### WMo2 (CdI2 type): matching a target Fermi velocity through the strain along [0001] under uniaxial stress

The task was to find the strain along [0001] under uniaxial stress that brought the Fermi velocity of WMo2 (CdI2 type) to 7.70 ×10⁵ m/s, within 0.01 ×10⁵ m/s. Each run was a PBEsol calculation done in VASP. We restricted ourselves to -1.5, 0, +1.5 and +3 %, because no calculations could be carried out at any other setting.

We began with a run at +3 %, which gave 7.45 ×10⁵ m/s.

We had started at one end of the range, and the result there was already too low. Because no setting lay further out on that side, the search could only continue in the other direction. The next run used +1.5 % and returned 7.53 ×10⁵ m/s.

We drew a straight line through the last two results. It crossed the target at about -1.7 %, so we ran the nearest available setting, -1.5 %, and got 7.70 ×10⁵ m/s.

The value lay within the tolerance, and the search was complete after three runs.